The target is a density of 8.08 g/cm³ for MnNiGe (P6_3/mmc), with a tolerance of 0.01 g/cm³. The strain along [1-100] under uniaxial stress is varied, and each setting is calculated with PBE in VASP 6.6.1. Only the values -3, -1.5, 0, +1.5 and +3 % can be sampled in the calculations.

We start at −1.5 %. The result is 8.19 g/cm³.
The last value was too high. It is known that stretching a crystal usually lowers its density. This points to 0 % as the next setting. The run gave 8.13 g/cm³.
A straight line through the last two runs reaches the target at about +1.3 %. The nearest available setting is +1.5 %, which gives 8.08 g/cm³.
This value is close enough to the target. The search is complete after three runs.